# Setting the strain normal to the plane of MgPbBi2 (P4/mmm) through adjustment of the biaxial strain in the (001) plane

Using VASP 6.6.1 with PBEsol, a series of runs is made to locate the biaxial strain in the (001) plane at which the strain normal to the plane of MgPbBi2 (P4/mmm) matches -2.5 % to within 0.3 %. The set of permitted settings is limited to -2.4, -1.2, +1.2 and +2.4 %, and any run must use one of these.

Starting at -1.2 % yields 1.2 %. It is known that a crystal that is stretched in a plane usually gets thinner across it. With the present value too high, the search therefore moves to +2.4 %, which returns -2.6 %. That lies within tolerance of the target of -2.5 %, and the search stops after two runs.